At which strain along [100] under uniaxial stress does the volume per atom of MgSiN2 (Pna2_1) come to 11.02 Å³, within 0.01 Å³? The following runs with SevenNet-l3i5 in SevenNet settle this. Calculations are available only at the following settings: 0, +1, +2 and +3 %.

The search begins with a run at +1 %, which gives 10.91 Å³.

So far the result is too low, and stretching a crystal usually gives it more volume. The search therefore moves to +2 %, on the side that corrects this, and obtains 10.96 Å³.

Drawing a straight line through the last two results, we expect the target near +3.2 %. We run the closest available setting, +3 %, and get 11.01 Å³.

Since this is close enough to 11.02 Å³, within the tolerance, no further runs are needed. The search took three runs in total.